### Locating a target Debye temperature within crystals of space group Immm that contain oxygen

PET-OMat-S calculations in UPET are used to identify, among 10 crystals of space group Immm that contain oxygen, a crystal whose Debye temperature equals 636 K within 10 K. One candidate is calculated at a time. For every candidate, the mean atomic mass is already available and is listed below.

| candidate | mean atomic mass (u) |
|---|---|
| NbV2SnO8 | 36.79 |
| WSn3O8 | 55.66 |
| V2MoSnO8 | 37.04 |
| Mg2VO3 | 24.59 |
| Hf3VO8 | 59.53 |
| HfV3O8 | 38.28 |
| MoSn3O8 | 48.34 |
| Si3SnO8 | 27.58 |
| Lu2WMoO8 | 63.14 |
| Ca2CoO3 | 31.18 |

Earlier results for crystals of space group Immm that contain oxygen show that a higher mean atomic mass mostly goes with a lower Debye temperature, and this trend is used to guide the choice of candidates. Si3SnO8 is calculated first and gives 832 K. As the result is too high, WSn3O8 is calculated next, its mean atomic mass of 55.66 u being higher. It yields 471 K. The target is estimated at a mean atomic mass of about 42.83 u by a straight line through the last two points, and HfV3O8, with 38.28 u, is the closest remaining choice. It gives 637 K. With this value, the target of 636 K is reached, and this crystal was taken as the answer after three runs.